### Adjusting the strain along the line at right angles to a shortest lattice vector under uniaxial stress to set the mean nearest-neighbour distance of GaSe (single layer)

The search concerned GaSe (single layer): at which strain along the line at right angles to a shortest lattice vector under uniaxial stress would its mean nearest-neighbour distance be 2.4466 Å, within 0.0007 Å? It was carried out with r2SCAN+D3(BJ)-ATM in the unnamed plane-wave code. Calculations could be performed at -3, -1.5, 0, +1.5 and +3 %, and at these settings alone.

At 0 %, the first calculation yielded 2.4448 Å.

The value obtained so far was too low. Since stretching a crystal usually moves its atoms apart, the next run used +1.5 %, which gave 2.4466 Å. It fell within the tolerance, so the search stopped at this point.